### Selection of a crystal from crystals of space group R3 by its band gap

We search among 11 crystals of space group R3 for a crystal with a band gap of 6.983 eV, within 0.200 eV. We calculate the band gap for one candidate at a time with HSE06 in the unnamed code. Before computing these values, we optimize the structures with r2SCAN.

The table below lists the mean atomic mass, which we know in advance for all candidates.

| candidate | mean atomic mass (u) |
|---|---|
| TaWMoAs3 | 114.3 |
| Y3AlO6 | 39.0 |
| YAl3O6 | 26.6 |
| AlIn3O6 | 46.7 |
| Fe4SiGe3 | 58.7 |
| ScIn3O6 | 48.5 |
| YIn3O6 | 52.9 |
| LaFe2BiO6 | 55.6 |
| TaWMoP3 | 92.3 |
| Fe8Si7Ge | 44.7 |
| Cd2SiSnO6 | 46.8 |

The choice of candidates follows a trend seen in earlier results for crystals of space group R3. In these, a higher mean atomic mass usually comes with a smaller band gap. Our first calculation, for ScIn3O6, gives 3.709 eV. To bring the value up, we move to YAl3O6, which has a lower mean atomic mass (26.6 u). Its result is 6.854 eV. This makes it the crystal sought, and the search stops here.